Crystals that contain titanium: screening by Young's modulus

For 16 crystals that contain titanium, the question is which one has a Young's modulus of 333 GPa within 10 GPa. Runs use PET-OMat-S with UPET 0.3.1, one crystal at a time. The following values of formation energy come from earlier calculations on the candidates.

| candidate | formation energy (eV/atom) |
|---|---|
| TiNb2CN2 (Amm2) | -0.92 |
| TiAlWC (P-3m1) | -0.41 |
| TiRu (CsCl type) | -0.75 |
| HfTiV2Si8 (Cm) | -0.41 |
| Ti6CrGeC4 (P-6m2) | -0.69 |
| TiW2 (I4/mmm) | -0.05 |
| Ti2CrPt (Heusler) | -0.53 |
| TiWC (Pna2_1) | -0.48 |
| Hf3Ti2NbN6 (Amm2) | -1.61 |
| Ti2BrN (P-6m2) | -0.92 |
| Hf5TiTe6 (P-62m) | -0.66 |
| HfTi4N5 (I4/m) | -1.78 |
| ZrHf2TiN4 (I4/mmm) | -1.78 |
| Hf2TiNbSi4 (Pmmm) | -0.43 |
| TiTa2Nb3C6 (Pm) | -0.65 |
| TiAl3Ni3Mo (R3m) | -0.34 |

Among crystals that contain titanium, a higher formation energy has mostly gone with a lower Young's modulus in earlier results. The choice of the next candidate relies on this, within crystals that contain titanium only.

The first candidate is Hf5TiTe6, with a Young's modulus of 159 GPa. Below target, so a lower formation energy is needed. Hf3Ti2NbN6, at -1.61 eV/atom, gives 336 GPa. This matches the target of 333 GPa within the tolerance, so the crystal is the one looked for.